Target: a Fermi velocity of 6.674 ×10⁵ m/s ± 0.006 ×10⁵ m/s for InBi (P4/nmm). The setting varied is strain along [001] under uniaxial stress, and each run is a PBE+D3(BJ) calculation in CP2K 2026.2. The available settings are limited to -2.4, -1.2, 0, +1.2 and +2.4 %.

Run 1 is at -2.4 % and gives 6.547 ×10⁵ m/s.

An undershoot at the very first run, which used the outermost setting, leaves a single direction open. Moving one step in that direction, to 0 %, gives 6.581 ×10⁵ m/s.

Moving further in the same direction, to +2.4 %, gives 6.670 ×10⁵ m/s.

The result falls within the tolerance, which completes the search.